For Fe8Ni3Pt (P-3m1), which strain along [0001] under uniaxial stress gives a density of 9.779 g/cm³, within 0.008 g/cm³? I find out by running EAM calculations in LAMMPS. Runs are available at -1.5, -0.75, 0, +0.75 and +1.5 % and at no other setting.

I begin with 0 %, which yields 9.697 g/cm³.

The value so far is too low. Since stretching a crystal usually lowers its density, I know which side to search on, and I try -1.5 % next. It gives 9.774 g/cm³. The result lies within the tolerance, so I am done after two runs.